### Search for a given transverse speed of sound in crystals of four elements

Which of 11 crystals of four elements reaches a transverse speed of sound of 3.07 km/s, within 0.05 km/s? r2SCAN calculations in the unnamed code test one candidate at a time. The table lists the mean nearest-neighbour distance of each candidate, as known from earlier calculations.

| candidate | structure | mean nearest-neighbour distance (Å) |
|---|---|---|
| LiCoIrSi | F-43m | 2.430 |
| ZnCd2HgTe4 | Cm | 2.745 |
| AlGa2AsP2 | P3m1 | 2.380 |
| Al3AsPN | P3m1 | 2.157 |
| AgPtW3Mo3 | Pmmm | 2.794 |
| ZnAlGaSe4 | I-4 | 2.415 |
| FeCoRuGe | R-3m | 2.501 |
| Mg4HfSiO8 | F-43m | 1.868 |
| Ba2SrHf3O9 | P4/mmm | 2.243 |
| Y3Sc2InP6 | P3m1 | 2.746 |
| ScAlIn2O6 | P-6m2 | 2.001 |

Since a larger mean nearest-neighbour distance has mostly meant a lower transverse speed of sound for crystals of four elements in earlier results, the next candidate is picked by its mean nearest-neighbour distance.

1. LiCoIrSi comes first. Its transverse speed of sound is 3.41 km/s.
2. This is too high. The next candidate should have a larger mean nearest-neighbour distance. FeCoRuGe, at 2.501 Å, gives 3.08 km/s.

That matches the target of 3.07 km/s, so this is the crystal sought, found after two runs.